# Which of the crystals with the antifluorite structure has the minimum direct gap we need

Goal: find, among 11 crystals with the antifluorite structure, a crystal whose minimum direct gap is 3.379 eV give or take 0.080 eV. Method: G0W0@LDA, code: ABINIT 10.8.3, one crystal per run. The crystal structures were relaxed beforehand with PBEsol, not with the method used for these values.

For every candidate we already know the mean atomic mass. It is listed below.

```
candidate  mean atomic mass (u)
Na2Te                        58
K2Te                         69
Be2C                         10
Li2Te                        47
K2O                          31
K2S                          37
Na2O                         21
Mg2Si                        26
Rb2Se                        83
Li2O                         10
Na2S                         26
```

A useful guide for crystals with the antifluorite structure: in earlier results, a higher mean atomic mass mostly came with a smaller minimum direct gap. We choose candidates with this in mind.

First up is Be2C, with a result of 5.418 eV. That is too high, so next we take a crystal with a higher mean atomic mass: K2S, whose mean atomic mass is 37 u. It gives 4.318 eV. A linear estimate from the last two results points to a mean atomic mass of about 60 u. The closest remaining candidate is Na2Te, at 58 u. It gives 3.366 eV. That meets the target of 3.379 eV within the tolerance, and the search stops here.